At what share of Te replaced by Cl does the distance to the site's neighbours of HfTeSe (sheet) reach 2.6761 Å, to within 0.0100 Å? We answer this with calculations using PBE in VASP 6.6.1. Only the settings 0, 8.33, 14.29 and 25 % are open to calculation, so the search proceeds over this list alone.

At 14.29 %, the starting point, the result is 2.7031 Å.

We are above the target and do not yet know the direction to move in, so we calculate at 25 % as well and get 2.6715 Å.

That is close enough to 2.6761 Å to meet the tolerance, and the search is therefore finished.